A search among crystals of space group R-3m that contain rhodium for a given Fermi velocity

The Fermi velocity of 10 crystals of space group R-3m that contain rhodium is not yet known. One with 3.26 ×10⁵ m/s, within 0.10 ×10⁵ m/s, is wanted. They are calculated one at a time with PBEsol in Quantum ESPRESSO. Earlier calculations give the volume per atom for each candidate. They are listed below.

| candidate | volume per atom (Å³) |
|---|---|
| PdRh | 14.1 |
| Rh | 13.6 |
| Co2RhIr | 12.4 |
| RhPb | 19.0 |
| RhIr | 13.8 |
| RhRu3 | 13.4 |
| Co3Rh | 11.5 |
| PtRh | 14.3 |
| NiRh | 12.2 |
| Al3Rh | 15.1 |

Among crystals of space group R-3m that contain rhodium, those with a larger volume per atom mostly have a higher Fermi velocity. Earlier results show this. The search uses it.

First comes RhRu3, with a Fermi velocity of 5.72 ×10⁵ m/s. The result lies above the target. Next is Co3Rh, with a smaller volume per atom of 11.5 Å³. It gives 3.04 ×10⁵ m/s. A straight line through the last two results puts the target at a volume per atom of about 11.7 Å³. Of the candidates left, NiRh is closest, at 12.2 Å³. It gives 3.24 ×10⁵ m/s. This is the crystal sought. The search took three runs.